The question is at which pressure the volume per atom of CdSe (wurtzite) reaches 26.9 Å³, within 0.1 Å³. We answer it with Stillinger-Weber calculations in LAMMPS. Only 0, 0.5, 1 and 1.5 GPa are possible settings for a run here.

At 0 GPa the result is 27.7 Å³. We are too high at the moment. We know that pressure lowers the volume per atom. That points to 1 GPa, which gives 27.2 Å³. From the last two runs, a straight line gives about 1.60 GPa. Closest available is 1.5 GPa, which gives 26.9 Å³. The result matches 26.9 Å³ within the tolerance, which ends the search after three runs.